## Tuning the lattice parameter a of SiSn (I-4m2) through the pressure

The target is a lattice parameter a of 5.320 Å for SiSn (I-4m2). A deviation of up to 0.005 Å is acceptable. We change the pressure and calculate with r2SCAN in GPAW 26.7.0. Keep in mind that only a few settings are available. They are 0, 2, 4 and 6 GPa.

First we try 2 GPa. We obtain 5.278 Å.

The current value is too low. Here the physics helps, since pressure usually shortens the lattice parameters. The next setting is therefore 0 GPa. It gives 5.317 Å. This is within the tolerance. So the search stops here.